## Looking through crystals of three elements for the target minimum direct gap

We go through 11 crystals of three elements one at a time, computing the minimum direct gap with mBEEF in VASP 6.6.1, until one lands within 0.1 eV of 4.1 eV. Before these calculations, another method, HSE06, relaxes the crystal structures. For guidance we list the known mean atomic mass of each candidate:

| candidate | mean atomic mass (u) |
|---|---|
| Sr3SiO (Pnma) | 61.39 |
| CuInS2 (R-3m) | 60.62 |
| YCuS2 (R-3m) | 54.14 |
| Si3Sn3N8 (C2) | 39.46 |
| AgSbS (Pnma) | 87.23 |
| ScNbO4 (I4_1/a) | 33.64 |
| GaAlAs2 (I-42d) | 61.64 |
| LuNbO4 (I4_1/a) | 55.31 |
| Mg2PN3 (Cmc2_1) | 20.27 |
| AlCuS2 (R-3m) | 38.66 |
| NbBiO4 (I4_1/a) | 60.98 |

Within crystals of three elements, earlier results show that a higher mean atomic mass mostly means a smaller minimum direct gap. The search relies on this rule for these crystals only. We start with AgSbS and get 0.5 eV. We need a higher value and turn to Si3Sn3N8, with a lower mean atomic mass of 39.46 u. It returns 1.9 eV. Since the value is too low, we try ScNbO4, which has a lower mean atomic mass (33.64 u). Result: 4.1 eV. That settles it. This crystal is the one sought, found after three runs.